# Finding the strain along [010] under uniaxial stress that sets the volume per atom of WMoSe3S (Pm)

At which strain along [010] under uniaxial stress does the volume per atom of WMoSe3S (Pm) reach 19.72 Å³, within 0.02 Å³? Calculations with rev-vdW-DF2 in VASP answer this. Only the values -1.6, -0.8, 0, +0.8 and +1.6 % can be sampled in the calculations.

The first run, at 0 %, gives 19.91 Å³. The value so far is too high. We know that stretching a crystal usually gives it more volume. The next run therefore used -0.8 %. It gave 19.81 Å³. A straight line through the last two runs reaches the target at about -1.52 %. The nearest available setting is -1.6 %, which gives 19.71 Å³. This value is close enough to the target. The search is complete after three runs.

The table below lists all runs in the order in which they were made.

| strain (%) | volume per atom (Å³) |
|---|---|
| 0 | 19.91 |
| -0.8 | 19.81 |
| -1.6 | 19.71 |